We searched for the biaxial strain in the (10-10) plane that brings the density of Mo2C (CdI2 type) to 9.13 g/cm³ within 0.02 g/cm³, calculating each setting with PBEsol in the unnamed plane-wave code. Calculations are available only at -1.5, -0.75, 0, +0.75 and +1.5 %, so the answer is limited to these settings.

Starting at 0 %, we obtain 9.21 g/cm³. The value so far is too high, and since stretching a crystal usually lowers its density, the next run moved to +0.75 %, which gave 9.12 g/cm³. With this the target of 9.13 g/cm³ is met within the tolerance, and the search is complete.